**Finding the right pressure for a chosen density in KCdI3 (cubic perovskite)**

We want the pressure at which KCdI3 (cubic perovskite) has a density of 5.38 g/cm³, to within 0.05 g/cm³, and we find it with PBEsol calculations in VASP 6.6.1. The possible settings are 0, 2, 4, 6 and 8 GPa. Runs at other values are not an option.

We start at 0 GPa and get 4.38 g/cm³. Physics gives a clear hint here, since pressure raises the density. As the value so far is too low, the next step is 2 GPa, which yields 4.71 g/cm³. Drawing a straight line through the last two results puts the target near 6.1 GPa. We take 6 GPa, the closest setting on offer, and get 5.20 g/cm³. The last two runs, joined by a straight line, reach the target at roughly 7.5 GPa. So the next run is at 8 GPa, the nearest setting available, giving 5.40 g/cm³. That is within the tolerance, so the search ends here after four runs.

Here is the full list of runs, set out in the order in which they were made.

```
pressure (GPa)	density (g/cm³)
0	4.38
2	4.71
6	5.20
8	5.40
```